There are 8 crystals of space group Fm-3m to choose from. We want an elastic constant C11 of 224.5 GPa, with a tolerance of 10.0 GPa. MACE computes one candidate at a time with MACE-MPA-0. Earlier calculations give the volume per atom of each candidate. The table lists these values.

| candidate | volume per atom (Å³) |
|---|---|
| Ba2LiReO6 | 13.976 |
| Cs2PbCl6 | 36.424 |
| Li6CdCl8 | 19.084 |
| La2CrNiO6 | 11.879 |
| Sr2LiReO6 | 12.494 |
| Sr2OsGeO6 | 12.234 |
| BaSrTi2O6 | 12.699 |
| NaLuZr2O6 | 14.111 |

For crystals of space group Fm-3m, volumes per atom and elastic constants C11 mostly move in opposite directions in earlier results. So a larger volume per atom points to a lower elastic constant C11. The choice follows this rule.

We start with Ba2LiReO6. The result is 107.1 GPa. The value is too low. We choose La2CrNiO6, whose volume per atom is smaller, at 11.879 Å³. It returns 274.1 GPa. Draw a straight line through the last two points. It meets the target near a volume per atom of 12.502 Å³. Sr2LiReO6 is closest, at 12.494 Å³, and yields 136.5 GPa. The value falls short of the target. We pick a smaller volume per atom. Sr2OsGeO6 has 12.234 Å³ and yields 256.9 GPa. The search is complete, with no crystal found. The bounds on the volume per atom are 12.234 Å³ and 12.494 Å³. They come from the results so far together with the guiding rule. Every untried candidate lies outside them. The closest result belongs to Sr2OsGeO6, at 256.9 GPa.